Searching among crystals that contain rhenium for a given longitudinal speed of sound

Calculations with PET-OMAD-S in UPET 0.3.1 are used to find which of 11 crystals that contain rhenium has a longitudinal speed of sound of 7.18 km/s, within 0.10 km/s. They are made for one candidate at a time. The table below gives the mean atomic mass of each candidate, which is known beforehand.

| candidate | structure | mean atomic mass (u) |
|---|---|---|
| ReWO6 | Cmmm | 58 |
| Re2SiGe | P2_1 | 118 |
| ReSi | P2_13 | 107 |
| ReTeS | F-43m | 115 |
| TiRe | CsCl type | 117 |
| ReMoO6 | P6/mmm | 47 |
| ReMoO6 | P4mm | 47 |
| Ti2FeRe | P4/mmm | 84 |
| ZrHfV2Re2 | Pmma | 124 |
| PtRe | Pmma | 191 |
| Os7Re | P-6m2 | 190 |

For crystals that contain rhenium, previous results indicate that the mean atomic mass and the longitudinal speed of sound tend to move in opposite directions, those with a higher mean atomic mass mostly having a lower longitudinal speed of sound. We use this to pick candidates. We begin with TiRe and obtain 4.89 km/s. To bring the value up, we move to a lower mean atomic mass and take ReMoO6 (P6/mmm), at 47 u. The calculation gives 7.77 km/s. A straight line through the last two points meets the target at a mean atomic mass of about 61 u. The nearest candidate left, ReWO6 with 58 u, gives 7.12 km/s. Since the result is within the tolerance, the search has found its crystal.